In this example we ask which of 11 crystals that contain silicon has a density of 3.37 g/cm³, within 0.20 g/cm³. The density is calculated for one candidate at a time, using LAK in VASP.

For every candidate the mean atomic mass is already known, as listed in the following table.

| candidate | structure | mean atomic mass (u) |
|---|---|---|
| TiSi3O8 | C2/m | 22 |
| SiO2 | P6_222 | 20 |
| Hf3SiO8 | Immm | 58 |
| HfNb3Si3Ge | Pm | 77 |
| Ni2Ir3Si10 | I4/mmm | 65 |
| Hf2WSiO8 | I-4m2 | 58 |
| TiNiSi2 | P4/mmm | 41 |
| VNiSi | half-Heusler | 46 |
| TiVSi2 | Cmmm | 39 |
| SiSn | R3m | 73 |
| Cd4SiSnO8 | F-43m | 52 |

For crystals that contain silicon, earlier results suggest a simple rule: where the mean atomic mass is higher, the density is mostly higher as well. We let this rule guide the search.

Our starting candidate is TiVSi2, whose density is found to be 4.65 g/cm³. We are above the target, so we look for a lower mean atomic mass. The choice falls on TiSi3O8, with 22 u, which gives 4.22 g/cm³. The result exceeds the target. Following the rule of thumb, we move to a lower mean atomic mass and calculate SiO2, whose mean atomic mass is 20 u. The result is 2.45 g/cm³. At this point the search has no crystal to propose. With 3.37 g/cm³ as the goal, the results so far and the rule we followed indicate a mean atomic mass between 20 u and 22 u for the wanted crystal. None of the remaining candidates has a value in that range. For reference, the closest result was that of TiSi3O8, at 4.22 g/cm³.